The aim is to find the share of In replaced by Ga at which InP (zinc blende) attains a density of 4.53 g/cm³ (tolerance 0.03 g/cm³). Calculations with PBEsol in Quantum ESPRESSO 7.5 are used to answer this. The runs were restricted to 0, 25, 50, 75 and 100 %, and no other settings can be evaluated.

The first run, at 0 %, gives 4.76 g/cm³. An extreme setting was used for the first run, and the resulting value exceeded the target. The remaining settings all lie on one side of it. Of these, 50 % came next and gave 4.51 g/cm³. The value is sufficiently close to the target of 4.53 g/cm³, and the search is complete after two runs.